### Pressure needed for the target lattice parameter c of TaAgW3 (Cm)

At which pressure does the lattice parameter c of TaAgW3 (Cm) come to 2.6858 Å, within 0.0010 Å? We answer this with PBEsol calculations in VASP 6.6.1. The available settings are limited to 0, 2.5, 5 and 7.5 GPa.

At 0 GPa, the first run gives 2.7012 Å. The value so far is too high. Since pressure usually shortens the lattice parameters, the next run used 2.5 GPa, which gave 2.6932 Å.

A straight line through the last two results meets the target at about 4.8 GPa, so we run at the nearest available setting, 5 GPa, and get 2.6853 Å. That lies within tolerance of the target of 2.6858 Å. The search ends after three runs.